## Screening films that contain tellurium for a target ionisation energy

Among 11 films that contain tellurium, I looked for one with an ionisation energy of 5.8 eV within 0.1 eV, calculating the ionisation energy with HSEsol in VASP for one candidate at a time. I took the crystal structures from earlier relaxations performed with PBE.

From earlier calculations, I compiled the band gap of all candidates, as listed below.

| candidate | crystal structure | film | band gap (eV) |
|---|---|---|---|
| ZnTe(110) | zinc blende | 8.7 Å | 2.537 |
| GeTe(11-20) | R3m | 4.2 Å | 0.970 |
| SnTe(001) | rock salt | 9.6 Å | 0.613 |
| ZnCdTe2(11-20) | P3m1 | 6.8 Å | 2.635 |
| GeSn2Te2Se(11-20) | P3m1 | 4.3 Å | 1.365 |
| TlMo3Te3(0001) | P6_3/m | 9.2 Å | 0.476 |
| NaAuTe(11-20) | P6_3/mmc | 4.7 Å | 1.203 |
| InTe(100) | I4/mcm | 4.3 Å | 1.119 |
| In2TeS(100) | Pmn2_1 | 6.4 Å | 0.889 |
| ZnHg2Te3(010) | Imm2 | 6.9 Å | 1.599 |
| HgTe(110) | zinc blende | 7.1 Å | 1.288 |

Earlier results for films that contain tellurium show that those with a larger band gap mostly have a higher ionisation energy. I used this trend to guide the choice of candidates.

The first candidate was SnTe(001), for which I obtained an ionisation energy of 4.5 eV. The value falls short of the target. I therefore chose a candidate with a larger band gap, namely ZnCdTe2(11-20) (2.635 eV), and obtained 6.1 eV. This is too high, so I turned to a crystal with a smaller band gap: ZnHg2Te3(010), whose band gap is 1.599 eV. It gave 5.6 eV. This is too low, so I turned to a crystal with a larger band gap: ZnTe(110), whose band gap is 2.537 eV. It gave 5.8 eV. This matches the target of 5.8 eV within the tolerance, so the search ended here after four runs.